The share of Al replaced by Sc is varied until the calculated density of Al3GaIn2N6 (P31m) comes within 0.01 g/cm³ of 4.96 g/cm³. All runs use PBE in Quantum ESPRESSO 7.5. Results may be obtained at 0, 33.3, 66.7 and 100 %, but not at intermediate or other settings.

Starting at 33.3 %, the calculation gives 5.10 g/cm³.

The result exceeds the target, but one run does not indicate the direction of change. A second run at 100 % gives 4.96 g/cm³. As this is within the tolerance of the target value, no further runs were made. The search required two runs.